## Screening crystals of space group P4/nmm for a target minimum direct gap

Which of 8 crystals of space group P4/nmm has a minimum direct gap of 1.117 eV, within 0.200 eV? The minimum direct gap is calculated with r2SCAN+rVV10 in VASP 6.6.1, one candidate at a time. The structures used here were relaxed with PBE in advance. Known mean atomic masses of the candidates:

\begin{tabular}{lr}
\hline
candidate & mean atomic mass (u) \\
\hline
SrClF & 47.4 \\
SrIF & 77.8 \\
BaMnSbF & 83.3 \\
BaCdSbF & 97.6 \\
NbPO5 & 29.1 \\
Bi2Te2O & 137.8 \\
SrBrF & 62.2 \\
KMgSb & 61.7 \\
\hline
\end{tabular}

Earlier results for crystals of space group P4/nmm show that those with a higher mean atomic mass mostly have a smaller minimum direct gap. This guides the choice here. Calculated first, NbPO5 has a minimum direct gap of 3.927 eV. Above the target. A higher mean atomic mass is tried with SrBrF (62.2 u), which gives 5.763 eV. For SrBrF, the result moved away from the target. Mean atomic mass does not tell the whole story, so the search continues. To bring the value down toward the target, a higher mean atomic mass was tried: Bi2Te2O, at 137.8 u, which gave 0.981 eV. This is the crystal the search was for, and no further candidate is checked.